## Finding the pressure at which Ba2TiSnO6 (Fm-3m) reaches a target minimum direct gap

The minimum direct gap of Ba2TiSnO6 (Fm-3m) is to be brought to 2.564 eV, within 0.020 eV, by choosing the pressure. The calculations use SIESTA with optB88-vdW. Calculations can be done at 0, 2, 4, 6 and 8 GPa and at no other setting.

At 6 GPa, the first run gives 2.791 eV. Too high as it stands, the result leaves the direction open, so a second run is made at 2 GPa, giving 2.569 eV. This is within the tolerance, and the search ends.